### The mean nearest-neighbour distance across crystals of two elements and the search for a match

Using CHGNet 0.3.0 in the chgnet package, we went through 11 crystals of two elements one candidate at a time, looking for one with a mean nearest-neighbour distance of 2.41 Å, within 0.02 Å. The mean atomic mass of each candidate is already available, as the following table shows.

| candidate | structure | mean atomic mass (u) |
|---|---|---|
| IrMo3 | Pm-3n | 120.02 |
| AlCo | C2/m | 42.96 |
| LiAu | CsCl type | 101.95 |
| WP2 | Cmc2_1 | 81.93 |
| SnTe | rock salt | 123.16 |
| YS | rock salt | 60.48 |
| MgTe2 | Pa-3 | 93.17 |
| TiCo3 | I4/mmm | 56.17 |
| ZrB2 | P6/mmm | 37.61 |
| Al2S3 | R-3 | 30.03 |
| HgS | rock salt | 116.33 |

We are guided by earlier results for crystals of two elements, in which a higher mean atomic mass mostly came with a larger mean nearest-neighbour distance.

The search starts with SnTe, which gives 3.21 Å. The value lies above the target, so we move to Al2S3, whose lower mean atomic mass of 30.03 u should help. It gives 2.41 Å. This is within the tolerance of the target value, so this crystal is the one we were looking for, found after two runs.